## Notes on biaxial strain in the (001) plane and the target in-plane stress of AlGaIn2N4 (Pc)

Target: an in-plane stress of 4.8 GPa for AlGaIn2N4 (Pc), within 0.5 GPa. To get there, the biaxial strain in the (001) plane is changed and each run is calculated in CP2K with PBE. Runs can be done only at -1.6, -0.8, +0.8 and +1.6 %.

Run 1, at -0.8 %, yields -2.7 GPa. More stretching needs more tensile stress. With the value too low, that points to +1.6 % as the next setting. Result: 5.0 GPa. Target reached, and the search ends after two runs.